Goal: find the pressure at which the lattice parameter c of Pt3TeSe4S (Cm) reaches 8.22 Å, within 0.01 Å. Calculations with LDA in SIESTA 5.4.2 answer this. Possible settings: 0, 1, 2 and 3 GPa only.

First run at 1 GPa gives 8.17 Å. Next run: 0 GPa, chosen because the value is too low and pressure usually shortens the lattice parameters. It gives 8.23 Å.

Target reached within the tolerance after two runs, so no further runs are needed. By interpolation between the runs, the setting for exactly 8.22 Å is about 0.17 GPa.